A search through crystals that contain arsenic for a specific shear modulus

Out of 11 crystals that contain arsenic, the goal is one with a shear modulus of 27.8 GPa, within 4.0 GPa. Candidates are calculated one after another with LDA in GPAW. The volume per atom of every candidate is available from previous calculations, listed below.

| candidate | volume per atom (Å³) |
|---|---|
| BAs (wurtzite) | 13.3 |
| Y4As2S3 (P-6m2) | 23.9 |
| Al2GaSbAs2 (I-4m2) | 24.3 |
| WAs (I4_1md) | 15.7 |
| BaNaAs (P-6m2) | 29.1 |
| OsAs2 (Pnnm) | 16.5 |
| Ca3AsCl3 (Pm-3m) | 25.1 |
| GaAs (wurtzite) | 22.3 |
| Nb2AsP (Imm2) | 16.0 |
| Al2AsP (Pmn2_1) | 21.2 |
| Y4AsPS3 (P-6m2) | 23.4 |

Earlier results for crystals that contain arsenic show that those with a larger volume per atom mostly have a lower shear modulus. That is a useful guide when choosing the next candidate.

First up is Al2GaSbAs2, with a shear modulus of 37.3 GPa.

The result is above the target, so I moved to a crystal with a larger volume per atom, namely Ca3AsCl3 (25.1 Å³). That gives 29.8 GPa.

So this crystal is the one, found after two runs.